Calculations with r2SCAN in VASP were run one candidate at a time to find which of 12 crystals that contain zirconium gives a formation energy of -3.020 eV/atom within 0.100 eV/atom.

Values of mean nearest-neighbour distance for all candidates, taken from previous calculations, were as follows.

| candidate | mean nearest-neighbour distance (Å) |
|---|---|
| BaZr2PbO6 (Pmm2) | 2.1908 |
| Zr7P4O8 (P-1) | 2.2016 |
| Zr6CO (P312) | 2.2786 |
| MgZrO3 (P4mm) | 2.0100 |
| Zr3CN (R-3) | 2.2902 |
| ZrHfH4 (R-3m) | 2.0415 |
| ZrTiO4 (C2/m) | 1.9540 |
| Zr3HfCN3 (R3m) | 2.2770 |
| Ba2ZrRuO6 (P4/mmm) | 2.1991 |
| ZrTaN2 (P-3m1) | 2.2449 |
| Ba3ZrTi2O9 (Cmm2) | 2.1174 |
| ZrTaWSi6 (P2) | 2.5591 |

The choice was guided by earlier results for crystals that contain zirconium, among which a larger mean nearest-neighbour distance mostly went with a higher formation energy.

Run one was done for ZrHfH4 and gave -0.585 eV/atom.

With the result too high, the search moved to a smaller mean nearest-neighbour distance: ZrTiO4 (1.9540 Å), which gave -3.517 eV/atom.

A linear estimate from the last two results placed the target near a mean nearest-neighbour distance of 1.9688 Å. The closest remaining candidate, MgZrO3 at 2.0100 Å, returned -3.074 eV/atom.

The requirement was met, and no further crystals were examined.